**Finding a crystal with a set work function among films with (010) faces that contain molybdenum**

This search covers 16 films with (010) faces that contain molybdenum and looks for a work function of 4.593 eV within 0.020 eV, using PBEsol as implemented in VASP for one candidate after another.

The table below lists the mean nearest-neighbour distance of each candidate, taken from earlier calculations.

```
candidate,crystal structure,film,mean nearest-neighbour distance (Å)
TaWMo3(010),Cm,4.5 Å,2.551
Mo2C(010),Pbcn,9.0 Å,2.067
WMo3(010),Cmmm,8.9 Å,2.650
Ta2WMo(010),Immm,6.9 Å,2.723
NbWMo(010),Fmm2,4.5 Å,2.598
TiTaMo2(010),Imm2,8.9 Å,2.625
Ta2MoCN2(010),Amm2,9.1 Å,2.018
VMo3(010),Cmmm,8.8 Å,2.598
ReWMo(010),–,"9 Å, Re at the surface",2.632
WMo3Si8(010),Immm,11.7 Å,2.542
W2Mo(010),Fmmm,11.1 Å,2.667
TaW2Mo3(010),Cmm2,6.7 Å,2.683
Ta2W2Mo(010),Fmm2,4.6 Å,2.622
W2Mo3(010),Fmmm,4.4 Å,2.554
ZrMoP2(010),Imm2,5.1 Å,2.435
NbW2MoSi8(010),Cmmm,11.9 Å,2.546
```

A useful guide for films with (010) faces that contain molybdenum: in earlier results, a larger mean nearest-neighbour distance mostly came with a larger work function. We choose candidates with this in mind.

1. We begin with ReWMo(010) and obtain 4.982 eV.
2. That is too high, so next we take a crystal with a smaller mean nearest-neighbour distance: Mo2C(010), whose mean nearest-neighbour distance is 2.067 Å. It gives 4.237 eV.
3. The result is below the target. We move to a larger mean nearest-neighbour distance and pick ZrMoP2(010) (2.435 Å), which gives 4.324 eV.
4. That is too low, so next we take a crystal with a larger mean nearest-neighbour distance: TiTaMo2(010), whose mean nearest-neighbour distance is 2.625 Å. It gives 4.604 eV.

That is within the tolerance, so this is the crystal we were looking for.